## Finding the biaxial strain in the (11-20) plane that gives Mg2ZnO3 (P-3m1) the wanted mean nearest-neighbour distance

Using optB88-vdW in SIESTA 5.4.2, I search for the biaxial strain in the (11-20) plane at which the mean nearest-neighbour distance of Mg2ZnO3 (P-3m1) equals 2.1268 Å, within 0.0020 Å. For this question, I am limited to -1, -0.5, 0, +0.5 and +1 %.

I start with a run at 0 % and obtain 2.1301 Å. My result is too high at this point. Since stretching a crystal usually moves its atoms apart, the next setting should be −1 %. It gives 2.1111 Å. The runs at −1 % and 0 % bracket the target. A run at −0.5 %, in between, gives 2.1206 Å. Neither −0.5 % nor 0 % gives a result within the tolerance, although the target of 2.1268 Å lies between them and no setting is available in between. The closest is 0 % with 2.1301 Å. Interpolating linearly, I estimate that the target is reached at about −0.17 %.